Using PBE in the unnamed code, we search for the share of Cd replaced by Zn at which the formation energy of Cd5Se2S3 (Cm) equals -0.736 eV/atom to within 0.006 eV/atom. The only settings at which we can run the calculation are 0, 40, 60, 80 and 100 %.

Starting at 40 %, we obtain -0.684 eV/atom. Since the result is too high and one point does not reveal the direction, we try 0 % next and obtain -0.643 eV/atom. A straight line through the last two runs reaches the target at about 91 %. The nearest available setting is 100 %, which gives -0.769 eV/atom. By a linear estimate from the last two runs, the target should lie at about 74 %. The run at 80 %, the nearest setting available, gives -0.736 eV/atom. This meets the target of -0.736 eV/atom within the tolerance, which brings the search to an end.

For reference, the runs discussed above are gathered in the following table in the order in which they were made.

```
share replaced (%),formation energy (eV/atom)
40,-0.684
0,-0.643
100,-0.769
80,-0.736
```